## The volume per atom of HgPb2Se3 (P-3m1) as a function of pressure

The aim is the pressure that brings the volume per atom of HgPb2Se3 (P-3m1) to 28.1 Å³ within 0.1 Å³. The calculations use PBE in VASP 6.6.1. Calculations are available only at 0, 1.5, 3 and 6 GPa.

The first run, at 1.5 GPa, gives 27.3 Å³. It is known that pressure lowers the volume per atom. As the result was too low, the search moved to 0 GPa and obtained 28.1 Å³. This result lies within the tolerance, which ends the search after two runs.